We want the strain along [001] under uniaxial stress at which BaTiO3 (P4mm) has a volume per atom of 13.43 Å³, give or take 0.01 Å³. To find it we run PBE calculations with SIESTA. Now, runs can be done at -0.8, 0, +0.8 and +1.6 %, but not at any other setting.

We start at 0 %, which gives 13.30 Å³.

What we have so far is too low. Physics helps here: stretching a crystal usually gives it more volume. Following that, the next setting is +0.8 %, and it gives 13.36 Å³.

From the last two runs, a straight line suggests about +1.73 %. So +1.6 % is next, being the nearest we have, and it comes out at 13.43 Å³.

That result is within the tolerance, and the search ends.